The pressure at which the mean nearest-neighbour distance of In3Ni8Bi (P-6m2) reaches 2.532 Å, within 0.002 Å, is determined from calculations with PBE in VASP. Runs are possible at 0, 1.5, 3 and 6 GPa only, and no other settings were considered.

The first calculation, at 0 GPa, gives 2.542 Å. The last value was found to be too high. This points to the side of 3 GPa, because pressure usually brings the atoms closer together, and a value of 2.525 Å was obtained with that setting. The straight line through the two latest values crosses the target at roughly 1.8 GPa. Accordingly, 1.5 GPa is chosen as the nearest available setting, and 2.533 Å is obtained. Since the deviation from 2.532 Å is within the tolerance, this setting was accepted and the search was terminated after three runs.